Searching crystals that contain oxygen for a chosen mean nearest-neighbour distance

We ask which of 13 crystals that contain oxygen has a mean nearest-neighbour distance of 1.192 Å, within 0.050 Å. The mean nearest-neighbour distance is calculated with PBE+D3(BJ) in Quantum ESPRESSO, one candidate at a time.

Each candidate's mean atomic mass, known beforehand, appears in the table below.

| candidate | mean atomic mass (u) |
|---|---|
| HgO (zinc blende) | 108 |
| NaBiO2 (P4mm) | 66 |
| Sr2CaCu2Bi2O8 (I4/mmm) | 59 |
| H2O (Cmc2_1) | 6 |
| Ba2SeO (P3m1) | 92 |
| HgO (rock salt) | 108 |
| CdO (rock salt) | 64 |
| BeSO4 (I-4) | 18 |
| CuO (P6_3/mmc) | 40 |
| MgZnO2 (P3m1) | 30 |
| MgI2O6 (P3) | 42 |
| MgO (rock salt) | 20 |
| LaAlO3 (cubic perovskite) | 43 |

For crystals that contain oxygen, earlier results indicate that the mean nearest-neighbour distance is mostly larger where the mean atomic mass is higher. This relation helps in choosing which candidate to try. We begin with NaBiO2, for which the calculation gives 2.252 Å. As the value is too high, the next candidate should have a lower mean atomic mass. For H2O, with 6 u, the calculation gives 1.017 Å. The last two results, joined by a straight line, point to a mean atomic mass of about 15 u. We take BeSO4, whose mean atomic mass of 18 u is closest, and obtain 1.511 Å. After three runs, the search closes without finding the crystal it was looking for. Judging from the results and the guiding rule, that crystal should have a mean atomic mass somewhere between 6 u and 18 u, yet no remaining candidate lies in this interval. The nearest value obtained was 1.017 Å, for H2O.